**Control of the volume per atom of W3MoSe8 (Pmm2) by strain along [010] under uniaxial stress**

We determine, with PBE+D3(BJ) in the unnamed code, the strain along [010] under uniaxial stress at which W3MoSe8 (Pmm2) attains a volume per atom of 20.055 Å³ to within 0.030 Å³. Calculations are available only at 0, +1.2, +2.4 and +3.6 %.

At +2.4 %, the result is 20.257 Å³. The current value is too high, and stretching a crystal usually gives it more volume. The search therefore moves to 0 %, with 19.824 Å³. The linear estimate is about +1.3 %. Its nearest available setting, +1.2 %, returns 20.038 Å³. With this result within tolerance, the search for 20.055 Å³ ends.